Task: find the strain along [0001] under uniaxial stress at which the volume per atom of TaGe2 (P6_222) reaches 15.799 Å³, within 0.007 Å³. Calculations with PBEsol in GPAW 26.7.0 answer this. Runs are possible only at -0.5, 0, +0.5 and +1 %.

A first calculation at 0 % returns 15.849 Å³.

Current value: too high. It is known that stretching a crystal usually gives it more volume. Accordingly, -0.5 % comes next and gives 15.800 Å³. Close enough to 15.799 Å³. The search stops after two runs.